### Setting the band gap of SnSeS (Cm) by adjustment of the biaxial strain in the (001) plane

Calculations with CP2K, using PBE+D3(BJ), are employed to determine the biaxial strain in the (001) plane at which the band gap of SnSeS (Cm) equals 0.59 eV to within 0.01 eV. Calculations are, however, available only at -1.6, -0.8, 0, +0.8 and +1.6 %, so the answer must be drawn from these settings alone.

At 0 %, the calculation yields 0.56 eV. As the value is below the target and the direction is not yet known, a second point is taken at -1.6 %, giving 0.69 eV.

As the target is bracketed by -1.6 % and 0 %, the next point is taken at -0.8 %, within that interval, giving 0.63 eV. The available settings do not permit the target to be met. The results for -0.8 % and 0 %, which are neighbours, lie on either side of 0.59 eV, yet each misses it by more than the tolerance. 0 % gives the closest value, 0.56 eV. A straight line between the two results crosses the target at around -0.34 %.

All the runs discussed in this section are collected below, in order of execution.

```
strain (%)  band gap (eV)
0                    0.56
-1.6                 0.69
-0.8                 0.63
```